Finding the biaxial strain in the (001) plane that gives Pb2SeS (P4/mmm) the wanted band gap

The question here is what biaxial strain in the (001) plane brings the band gap of Pb2SeS (P4/mmm) to 0.60 eV, to within 0.02 eV. Calculations with HSE06@PBE in GPAW 26.7.0 answer it. Before these calculations, the structures had been relaxed with PBE. The settings we could run are -2.4, -1.2, 0, +1.2 and +2.4 %. Nothing in between was computed.

Starting at 0 % gives 0.70 eV.
Above target. To see which way to go, the next run is at -2.4 %, with 0.47 eV.
Drawing a straight line through the last two results puts the target near -1.0 %. I ran the nearest setting, -1.2 %, and got 0.60 eV.
Close enough to the target of 0.60 eV. Done after three runs.